Matching a required band gap of BeTe (zinc blende) through the shear strain between [110] and [001]

For BeTe (zinc blende), the shear strain between [110] and [001] was varied to bring the band gap to 1.39 eV, within 0.02 eV. Each run was an LDA calculation in VASP 6.6.1. Calculations could be done only for the settings 0, +2.25, +4.5 and +6.75 %, and no values between or beyond these were available.

The first setting tried was 0 %, and the result was 1.78 eV. Since the first run had been at the end of the available settings and its value was too high, the remaining candidates all lay on one side. Running +2.25 % next gave 1.67 eV.

From a straight line through the two most recent runs, the target lay at about +8.0 %. The next run was made at +6.75 %, the nearest available setting, and gave 1.38 eV. As this was close enough to 1.39 eV, the search was finished.